## Locating the target effective hole mass in a screen of crystals that contain sodium

This report tracks a search among 13 crystals that contain sodium for an effective hole mass of 1.118 mₑ within 0.100 mₑ, using GLLB-SC in GPAW, one candidate per run. Relaxation of the structures was done earlier, with PBEsol.

Known minimum direct gap of the candidates, from earlier calculations:

| candidate | structure | minimum direct gap (eV) |
|---|---|---|
| NaBiS2 | I4_1/amd | 1.722 |
| Na3Sb | P6_3/mmc | 1.937 |
| NaCoO2 | R-3m | 2.585 |
| NaAgCl2 | P-3m1 | 3.463 |
| Na2Te | antifluorite | 4.549 |
| NaLiNb2O6 | R3 | 5.576 |
| NaCNO | R3m | 8.364 |
| Na3SbS3 | R3c | 4.376 |
| Na2Se | antifluorite | 4.820 |
| Na4Br3Cl | Pm-3m | 8.215 |
| NaSi | C2/c | 2.593 |
| NaN3 | C2/m | 6.739 |
| NaSbTe2 | R-3m | 1.717 |

Among crystals that contain sodium, a larger minimum direct gap has mostly gone with a larger effective hole mass in earlier results, and the choice follows this. Run 1, NaN3: 2.009 mₑ. This is too high, so next is a crystal with a smaller minimum direct gap: Na2Te, with 4.549 eV. It gives 0.850 mₑ. A straight line through the last two results meets the target at a minimum direct gap of about 5.055 eV, so we calculate Na2Se, the nearest remaining at 4.820 eV, and get 1.085 mₑ. This is the crystal that was looked for, and the search ends.